### Thickness of a film with (11-20) faces required for a given work function of ZrTiCS (R3m)

Calculations with PBE in VASP are used to find the thickness of a film with (11-20) faces that gives ZrTiCS (R3m) a work function of 3.432 eV, with a tolerance of 0.002 eV. Runs are available at 5, 6.7, 8.4 and 10 Å and at no intermediate or further settings.

The run at 5 Å is the first and gives 3.606 eV.

The first run used a setting at one end of the available range, and the result was too high. Only settings on one side are therefore left, and 8.4 Å was run next. It gave 3.432 eV. The result is within the tolerance, which ends the search. In total, two runs were needed.